This brief searches 15 crystals of three elements for a density of 5.71 g/cm³ within 0.20 g/cm³. Candidates are calculated one by one with PW91 in ABINIT. The mean atomic mass of each candidate is already known and is listed below.

```
candidate                  mean atomic mass (u)
AlAgTe2 (P-3m1)                           97.51
LuAuSn (half-Heusler)                    163.55
MgCuSn (half-Heusler)                     68.85
ZrTiO4 (I-4m2)                            33.85
ZnHgSe2 (R3m)                            105.98
MgCuBi (half-Heusler)                     98.94
Pb2SeS (P4/mmm)                          131.36
TiMoSi2 (P-6m2)                           50.00
BaZrO3 (cubic perovskite)                 55.31
NaLi3H4 (Pm-3m)                            5.98
KNbO3 (Amm2)                              36.00
HgZnTe2 (R3m)                            130.29
AlIn2N3 (Immm)                            49.77
Al4AsP3 (Amm2)                            34.47
CuAgCl2 (P4/mmm)                          60.58
```

Among crystals of three elements, a higher mean atomic mass has mostly gone with a higher density in earlier results. The choice follows this.

A first calculation, for HgZnTe2, gives 6.55 g/cm³.

As the value is above the target, ZnHgSe2 is chosen next for its lower mean atomic mass of 105.98 u. It yields 6.53 g/cm³.

The last result is too high, so a crystal with a lower mean atomic mass comes next: AlAgTe2, at 97.51 u. It gives 6.37 g/cm³.

Above target. Next is MgCuSn, whose mean atomic mass is lower, at 68.85 u. It returns 5.65 g/cm³.

Close enough to 5.71 g/cm³, so this crystal is the one looked for.